For SnO (P4/nmm), I look for the number of layers at which the band gap comes to 0.51 eV, within 0.08 eV, using vdW-DF-C09 in SIESTA. The available runs cover 1, 2, 3 and 4 layers, with nothing in between.

At 2 layers, the first run comes out at 0.97 eV.

That is too high, and one run does not tell me which way to go, so I make a second run at 3 layers. It gives 0.46 eV.

This meets the target 0.51 eV within the tolerance, so no further runs are needed.